# Locating a specified net spin moment per atom among single layers

This memo records a search among 12 single layers for a net spin moment per atom of 1.00 μB within 0.04 μB, calculating one candidate at a time with rVV10 in the unnamed plane-wave code. Density of states near the Fermi level for each candidate, from earlier calculations:

| candidate | DOS within 0.2 eV of the Fermi level (states/eV per atom) |
|---|---|
| CoPd5I2 | 1.2 |
| CrGa2S4 | 0.4 |
| TiVP2Te6 | 0.6 |
| FeClO | 0.9 |
| MnFePBr | 0.7 |
| VSnS4 | 0.4 |
| MnGeTe3 | 0.6 |
| FeI2 | 1.1 |
| CrCuBr4 | 0.6 |
| FeBr2 | 1.0 |
| MnPSe3 | 0.2 |
| VCrP2Se8 | 0.4 |

Among single layers, density of states near the Fermi level and net spin moment per atom mostly rise together in earlier results: a higher density of states near the Fermi level goes with a larger net spin moment per atom. The search uses this. The first candidate is MnGeTe3, with a net spin moment per atom of 0.67 μB. The result is below the target, so the next candidate has a higher density of states near the Fermi level: FeClO, at 0.9 states/eV per atom. It gives 1.34 μB. From a straight line through the two latest results, the target corresponds to a density of states near the Fermi level of about 0.7 states/eV per atom. The next candidate is MnFePBr, at 0.7 states/eV per atom, with a result of 0.99 μB. This crystal meets the target of 1.00 μB within tolerance. The search ends after three runs.